The question is which of the 16 crystals of 5 elements reaches a minimum direct gap of 4.4 eV within 0.1 eV. Each candidate gets its own calculation with PBEsol in VASP. The mean atomic mass of each candidate is already known:

```
candidate,structure,mean atomic mass (u)
Cs2LiGaH4F2,C2/m,38.5
NaLiTaNbS6,R3,49.6
RbPTeH2O3,Cm,36.8
Mg3CdSiSnO8,R3m,32.9
Ba3NbGa3Si2O14,P321,43.2
Mg4Si2GeSnO12,P1,26.8
BaAlGaBr2O3,P-62c,55.2
CsRbGa2BrCl5,Imm2,61.5
LiScNbAlO6,Pm,26.8
Cs2CdSnBr5Cl,Amm2,93.2
KCaCO3F,P-6m2,22.6
MgHgGeSnO6,R3,51.2
RbCaCO3F,P-6m2,29.2
CrWMoTeO12,P4,40.7
MgCuAgSiS4,I-4,44.0
Ba4Y2ScAlSe10,Cm,88.3
```

Earlier results for crystals of 5 elements show that a higher mean atomic mass mostly goes with a smaller minimum direct gap. This guides the choice among the candidates. CsRbGa2BrCl5 goes first and gives 1.9 eV. The value is too low. So the next pick is KCaCO3F, whose mean atomic mass is lower, at 22.6 u. It gives 4.4 eV. This is the crystal that was sought. The search ends.